At what strain along [001] under uniaxial stress does the density of VCuO4 (Imma) come to 4.488 g/cm³, within a tolerance of 0.006 g/cm³? Calculations with r2SCAN in VASP are used to find out. For this question the available runs cover 0, +1, +2 and +3 % only.

The first run, at +3 %, gives 4.449 g/cm³. The value so far is too low, and since stretching a crystal usually lowers its density, the next setting to try is +2 %, which gives 4.490 g/cm³. This result lies within the tolerance, and the search ends.